### Finding the biaxial strain in the (001) plane at which SiGe4Sn (Imm2) has the wanted mean nearest-neighbour distance

The question for SiGe4Sn (Imm2) is at which biaxial strain in the (001) plane its mean nearest-neighbour distance reaches 2.4601 Å, within 0.0020 Å. We answer it with PBEsol calculations in GPAW. Only the settings -2, -1, 0, +1 and +2 % are available for runs.

At 0 %, the starting point, the result is 2.4800 Å. Our current value was too high. Physics helps here: stretching a crystal usually moves its atoms apart. That fixes the side of the next setting, -1 %, and the run there gave 2.4695 Å. From a linear estimate through the last two points, the target lies near -1.9 %. We ran the closest available setting, -2 %, and obtained 2.4591 Å. This lies close enough to the target value of 2.4601 Å, so no further runs are needed.